What biaxial strain in the (001) plane brings the mean nearest-neighbour distance of TiB (Pnma) to 2.061 Å, within 0.003 Å? This was settled by calculations with PET-MAD-S 1.6, using UPET. The settings at which runs are possible are limited to -2, -1, 0, +1 and +2 %.

A first run was made at 0 % and gave 2.080 Å.
The run so far gave a value that is too high, and stretching a crystal usually moves its atoms apart. This points towards -1 %, which was run next and gave 2.062 Å.
With this result the target of 2.061 Å is reached within the tolerance, and the search was ended after two runs.